The question was at which biaxial strain in the (001) plane the volume per atom of Ge2SiN4 (I-42d) reaches 10.54 Å³, within 0.02 Å³. We answered it with PBEsol calculations in Quantum ESPRESSO. Calculations could be set up at -2, -1, 0, +1 and +2 % and at no other settings.

Starting at 0 %, we obtained 10.72 Å³. Because stretching a crystal usually gives it more volume and the last result was too high, the next setting followed directly: -1 %. Its run gave 10.62 Å³. Following a straight line through the last two points, the target should be reached near -1.8 %. We used -2 %, the nearest available setting, and obtained 10.53 Å³. It lay within the tolerance, and the search stopped there.